At which strain along [0001] under uniaxial stress does the Fermi velocity of AuPt (WC type) reach 7.05 ×10⁵ m/s, within 0.02 ×10⁵ m/s? Calculations with PBEsol in FLEUR can answer this. The crystal structures were relaxed beforehand with a different method, r2SCAN. Runs were possible at a fixed set of settings only. These were -1, -0.5, 0, +0.5 and +1 %.

We start at 0 %. The result is 7.10 ×10⁵ m/s.

That is too high. One run does not show which way to go, so we try +0.5 %. It gives 7.21 ×10⁵ m/s.

Wrong direction. We switch to -0.5 % and get 6.98 ×10⁵ m/s.

Between -0.5 % and 0 % there are no other settings to try. Their results fall on either side of 7.05 ×10⁵ m/s, but neither is close enough. The nearer one is 0 %, which gives 7.10 ×10⁵ m/s. A straight line between the two results crosses the target at about -0.21 %.